Which biaxial strain in the (001) plane gives CsCu2Cl3 (Cmcm) a density of 3.50 g/cm³, to within 0.01 g/cm³? This is determined by calculations with SevenNet-l3i5 in SevenNet 0.13.0. Only the settings 0, +1.5, +3 and +4.5 % are available for runs.

A first calculation at 0 % yields 3.72 g/cm³. Because stretching a crystal usually lowers its density, a value that is too high calls for a move toward +1.5 %. That run gives 3.65 g/cm³. A straight line through the last two runs reaches the target at about +4.7 %. The nearest available setting is +4.5 %, which gives 3.50 g/cm³. That meets the target of 3.50 g/cm³. Search complete.